**Locating the biaxial strain in the (001) plane that yields a desired minimum direct gap for Sr2Sb2S3O2 (C2/m)**

Using VASP with BEEF-vdW, we search for the biaxial strain in the (001) plane that brings the minimum direct gap of Sr2Sb2S3O2 (C2/m) to 1.35 eV within 0.01 eV. Calculations are available only at -2.4, -1.2, 0, +1.2 and +2.4 %.

The search begins at 0 %, with a result of 1.30 eV. This is too low, and one run does not show which direction raises it. A second run at -2.4 % gives 1.42 eV. The last two results, joined by a straight line, meet the target at roughly -1.0 %. At -1.2 %, the nearest setting, the calculation yields 1.35 eV. The search is complete after three runs, since this value matches the target within the tolerance.